Here I looked for the share of Co replaced by Ni that gives Hf3Co2Si3 (Cmcm) a density of states near the Fermi level of 0.50 states/eV per atom, allowing a deviation of 0.01 states/eV per atom. All runs used PBEsol in the unnamed plane-wave code. Since the calculations can only be done at 0, 25, 50, 75 and 100 %, the question really comes down to which of these settings gets closest.

I started at 0 %, which gives 0.72 states/eV per atom.
Starting at an extreme setting has a useful consequence here: the value was too high, so every remaining candidate lies on the same side. The next run used 25 % and returned 0.67 states/eV per atom.
This is closer, but still short of the target. So I went on to 75 %, which gives 0.55 states/eV per atom.
The last two points, joined by a straight line, hit the target at about 96 %. The nearest setting to that is 100 %, which comes out at 0.50 states/eV per atom.
That is close enough: 100 % gives 0.50 states/eV per atom, and the target of 0.50 states/eV per atom is met after four runs.

Here are the same runs again as a table, in the order they were done.

| share replaced (%) | DOS within 0.4 eV of the Fermi level (states/eV per atom) |
|---|---|
| 0 | 0.72 |
| 25 | 0.67 |
| 75 | 0.55 |
| 100 | 0.50 |